The question here is simple: which strain along [100] under uniaxial stress gives AlInP2 (P-4m2) a minimum direct gap of 1.62 eV, to within 0.01 eV? We answer it step by step with PBE calculations in PySCF 2.15.1. The crystal structures used here had already been relaxed with PBEsol, which is a different method. Only the following settings are available for the runs: -3.6, -2.4, -1.2 and 0 %.

At 0 %, the first run comes out at 1.80 eV. Our first run sat at one end of the range of settings, and the value it gave was too high. The only way forward is towards the other end, so we try −1.2 % next and obtain 1.76 eV. The direction was right and the step too small, so we try −3.6 % next. It gives 1.62 eV. That is close enough to the target of 1.62 eV, and we can stop.

For reference, here are all of the runs from this example, in the order we made them.

| strain (%) | minimum direct gap (eV) |
|---|---|
| 0 | 1.80 |
| −1.2 | 1.76 |
| −3.6 | 1.62 |